This search looks for the biaxial strain in the (0001) plane at which the band gap of Li2NbBiO6 (R3) hits 1.580 eV to within 0.020 eV, using r2SCAN as implemented in VASP. Before these calculations, all structures had been relaxed with PBEsol. Only 0, +1.5, +3 and +4.5 % are available as settings for a run.

We start at 0 % and get 1.896 eV.

Because the first run already used an extreme setting and its value was too high, the search can only move in one direction. We tried +3 % next, which gives 1.741 eV.

The last step went the right way but not far enough, so we go further, to +4.5 %. It gives 1.590 eV.

The result lies within the tolerance, and we stop the search at this point.

Below is the full list of runs, in the same order as they were made.

```
strain (%)  band gap (eV)
0                   1.896
3                   1.741
4.5                 1.590
```